The search covers 11 crystals of three elements, with a target longitudinal speed of sound of 6.863 km/s and a tolerance of 0.100 km/s. Calculations are made with SevenNet-l3i5 in SevenNet, one candidate at a time. The candidates are listed with their known mean atomic mass.

| candidate | mean atomic mass (u) |
|---|---|
| YTaO4 (Cmc2_1) | 55.6 |
| Ga5AsP4 (Imm2) | 54.7 |
| CaAl2C2 (P-3m1) | 23.6 |
| CrW7N8 (P3m1) | 90.7 |
| Sc2InN3 (I4/mmm) | 41.1 |
| Si2Ge3Sn (Pmn2_1) | 65.5 |
| Zr6In2Ni (P-62m) | 92.9 |
| GaBiO3 (Imma) | 65.3 |
| In4CO4 (Cmc2_1) | 59.5 |
| Ga5BiSb4 (R3m) | 104.5 |
| CdAl2O4 (Imma) | 32.9 |

In choosing among the candidates, use is made of the observation that, for crystals of three elements, a higher mean atomic mass mostly goes with a lower longitudinal speed of sound.

First, CaAl2C2 is calculated. Its longitudinal speed of sound is 8.970 km/s. Since the value is too high, Ga5AsP4 is calculated next for its higher mean atomic mass of 54.7 u. The result is 5.291 km/s. A straight line through the last two points meets the target at a mean atomic mass of about 41.4 u. The nearest remaining crystal is Sc2InN3 (41.1 u), which gives 7.622 km/s. The search was ended without a match. From the results obtained and the rule applied in the search, the wanted crystal is expected to have a mean atomic mass between 41.1 u and 54.7 u, but none of the untried candidates falls in this range. The closest value was found for Sc2InN3, at 7.622 km/s.